Crystals that contain niobium: a search by formation energy

Goal: a formation energy of −0.992 eV/atom, within 0.100 eV/atom. Candidates: 11 crystals that contain niobium. Method: PBEsol in the unnamed code, one candidate per run. Each candidate has a known mean nearest-neighbour distance from earlier calculations. See the table.

```
candidate    structure  mean nearest-neighbour distance (Å)
HfTa2Nb2C5         P-1                               2.2173
HfNbB2          Pmn2_1                               2.1382
Zr2Nb3Si2N3         Cm                               2.2334
NbSbO4           I-4m2                               2.0242
NaNbWO6           Imma                               1.9624
Nb3Mo            Fm-3m                               2.7964
Nb3B2           P4/mbm                               2.2178
Nb2SeS           P-6m2                               2.5239
TiNb2VO8          Immm                               1.9747
NbW2              Fmmm                               2.7244
ScNbO4            P2_1                               1.9995
```

Earlier results for crystals that contain niobium help here. In these, the formation energy is mostly higher when the mean nearest-neighbour distance is larger.

We begin with NbSbO4 and get −2.008 eV/atom.

The result is below the target. We pick a crystal with a larger mean nearest-neighbour distance. This is Zr2Nb3Si2N3, at 2.2334 Å. It gives −1.025 eV/atom.

The result for Zr2Nb3Si2N3 is −1.025 eV/atom. This meets the target of −0.992 eV/atom. The search took two runs.